Search over strain along [110] under uniaxial stress for a target density in BeTe (zinc blende)

Task for BeTe (zinc blende): tune the strain along [110] under uniaxial stress until the density hits 4.846 g/cm³, within 0.007 g/cm³. All runs use GAM in VASP. We can run the calculations only at -2.4, -1.2, 0, +1.2 and +2.4 %.

The run at 0 % gives 4.805 g/cm³.

The current value is too low. Because stretching a crystal usually lowers its density, the search continues with -1.2 % and gets 4.843 g/cm³.

The result falls within the tolerance, and the search ends.